Picking a crystal by its mean nearest-neighbour distance from crystals that contain selenium

The task is to find, among 13 crystals that contain selenium, a crystal whose mean nearest-neighbour distance is 2.962 Å within 0.020 Å. I run PET-MAD-S 1.6 in UPET 0.3.1 for one candidate after another.

The mean atomic mass is known for all candidates. The table below shows it.

```
candidate,structure,mean atomic mass (u)
Ge2BiSb3Se8,C222,96.52
SrLi2Ta2Se7,I4/mmm,84.68
Na2Ag2TeSe,P4mm,78.05
MgCd3Se2S2,Cm,72.95
NaScSe2O6,Pnma,32.19
ScSe,NiAs type,61.96
Zn3Cd5Te2Se2S4,Cm,81.22
Cd6Se5S,P3m1,91.78
Ni2SeS,P-6m2,57.10
Sc2GeTe2Se2,Imm2,82.24
Ge2Sn2Se3S,R-3m,81.46
HgPbSe2,R-3m,141.43
Ga2In2SeS3,Pm,68.03
```

Among crystals that contain selenium, earlier results show that a higher mean atomic mass mostly comes with a larger mean nearest-neighbour distance. So I use the mean atomic mass to decide which candidate to try. My first calculation is for Na2Ag2TeSe, which gives 2.912 Å. I need a higher value, so I go to a crystal with a higher mean atomic mass. For Sc2GeTe2Se2, with 82.24 u, I get 2.698 Å. The result for Sc2GeTe2Se2 moved away from the target, against the rule of thumb, so mean atomic mass is not all that counts. I continue the search. Since the value is too low, I move to Ge2BiSb3Se8, whose mean atomic mass is higher at 96.52 u. The result is 2.818 Å. The result is below the target. I therefore choose HgPbSe2, with a higher mean atomic mass of 141.43 u, and get 2.949 Å. It matches the target of 2.962 Å within the tolerance, so this is the crystal I was looking for.